This memo tracks a search through 14 crystals that contain oxygen for a mean nearest-neighbour distance of 1.5183 Å, within 0.0090 Å. Each candidate is run separately with revPBE in SIESTA 5.4.2. The mean atomic mass of each candidate is already known and is listed below.

| candidate | mean atomic mass (u) |
|---|---|
| Cu2PbO2 (C2/c) | 73 |
| ZrTiPb2O6 (P4/mmm) | 65 |
| TiSnPb2O6 (Fm-3m) | 68 |
| ScAlIn2O4 (P-3m1) | 46 |
| Na2AgSbO4 (P-6m2) | 42 |
| ZrTiPb2O6 (Fm-3m) | 65 |
| ScTaO4 (Cmc2_1) | 48 |
| Sc2GaInO6 (Cm) | 37 |
| SrZnOsO4 (I4mm) | 58 |
| NaLiTaNbO6 (R3) | 40 |
| CuScO2 (P6_3/mmc) | 35 |
| Sr2HfTiO6 (P4/mmm) | 50 |
| SnCO4 (I-4) | 32 |
| La2BeSnO6 (R-3) | 50 |

Within crystals that contain oxygen, the mean nearest-neighbour distance is mostly larger when the mean atomic mass is higher, based on earlier results. We lean on that here. Starting with NaLiTaNbO6, we get a mean nearest-neighbour distance of 1.9852 Å. Too high. Next is SnCO4, whose mean atomic mass is lower at 32 u, and it gives 1.5177 Å. The search is done, since this crystal is the match. Total: two runs.